Control of the volume per atom of Zn3HgTeS3 (Cm) through the strain along [001] under uniaxial stress

To find the strain along [001] under uniaxial stress that gives Zn3HgTeS3 (Cm) a volume per atom of 22.547 Å³ within 0.010 Å³, I ran a series of PBEsol calculations with the unnamed plane-wave code. Only a fixed set of settings could be run, namely -1.5, -0.75, 0, +0.75 and +1.5 %.

My first calculation was made at −1.5 % and gave 22.465 Å³. It is known that stretching a crystal usually gives it more volume. Because the current value was too low, this pointed to −0.75 % as the next setting, and the run there gave 22.540 Å³. With this value inside the tolerance, I ended the search, having made two runs.